Which of 11 crystals of space group P422 has a Debye temperature of 285 K, within 10 K? The Debye temperature is calculated with PET-OMat-S in UPET 0.3.1, one candidate at a time.

The mean nearest-neighbour distance of each candidate is known from earlier calculations and is listed below.

```
candidate   mean nearest-neighbour distance (Å)
ZrMoTe8                                    2.88
Ta8NiPt3                                   2.64
Nb8AlNi2Si                                 2.58
TaNbS8                                     2.25
TaNbTe8                                    2.88
Hf8Al3Ge                                   2.80
NiPtRh2Pb8                                 2.93
Nb8GaNi2Si                                 2.59
TaNbSe8                                    2.61
In8Ni2AgAu                                 2.83
Ta8Ni3Pt                                   2.57
```

As a guide, earlier data on crystals of space group P422 show that the Debye temperature is mostly lower for those whose mean nearest-neighbour distance is larger. Candidate 1 is Ta8NiPt3, and the result is 302 K. Since the value exceeds the target, a crystal with a larger mean nearest-neighbour distance is chosen next. This is Hf8Al3Ge, at 2.80 Å, which gives 288 K. This crystal therefore meets the criterion, and the search stops after two runs.